The task is to find, among 11 crystals of space group P1, one with a band gap of 5.12 eV (within 0.10 eV). Candidates are calculated one by one using HSE06@PBE in GPAW 26.7.0. Relaxation of the structures was done separately, with PBE. The table below gives the mean atomic mass of each candidate, which is known beforehand.

\begin{tabular}{lr}
\hline
candidate & mean atomic mass (u) \\
\hline
GeSnSb4S8 & 66.8 \\
YAl6InO12 & 27.9 \\
AlGa3In2As3P3 & 65.3 \\
Al3Ga3AsP5 & 43.3 \\
LaYTa2O8 & 59.8 \\
Mg4Zr2SiSnN8 & 33.7 \\
AlGa3In2AsP5 & 58.0 \\
Si2GeSnO8 & 31.3 \\
Te4Se5 & 100.6 \\
Na8TeSeO10 & 27.5 \\
Al5InWO12 & 32.9 \\
\hline
\end{tabular}

The choice is guided by earlier results for crystals of space group P1. There, crystals with a higher mean atomic mass mostly had a smaller band gap.

1. We start with AlGa3In2AsP5 and get 1.87 eV.
2. That is below the target. A crystal with a lower mean atomic mass should help, so YAl6InO12 (27.9 u) is next, giving 5.18 eV.

This is the one. No further candidates are needed.